## SnGeSiC (R3m): which strain along [0001] under uniaxial stress gave the volume per atom we were after

The question was at which strain along [0001] under uniaxial stress the volume per atom of SnGeSiC (R3m) would reach 18.706 Å³, within 0.020 Å³, and we answered it with PBEsol calculations in GPAW. Only the settings -2, -1, 0, +1 and +2 % are admissible for the calculations.

We opened with a run at +1 %. It returned 18.569 Å³.

Since stretching a crystal usually gives it more volume, and our value was too low, we went to +2 % next. It came out at 18.695 Å³.

That fell inside the tolerance, and we were done after two runs.